For ZrHfSiGeTe8 (single layer), the minimum direct gap depends on the strain along a shortest lattice vector under uniaxial stress. Runs with revPBE in GPAW find the strain along a shortest lattice vector under uniaxial stress that gives 0.800 eV, within 0.010 eV. The crystal structures were relaxed beforehand with PBE, a different method. Only the settings -1, 0, +1 and +2 % can be computed.

Start at +1 %. The run gives 0.826 eV.

This is too high. The direction is not yet known, so a second run is made at 0 %. It gives 0.763 eV. Settings 0 % and +1 % are neighbours. Their results bracket 0.800 eV, but neither lies within the tolerance. No setting in between is available. Best result: +1 %, with 0.826 eV. Estimate from a straight line: about +0.6 %.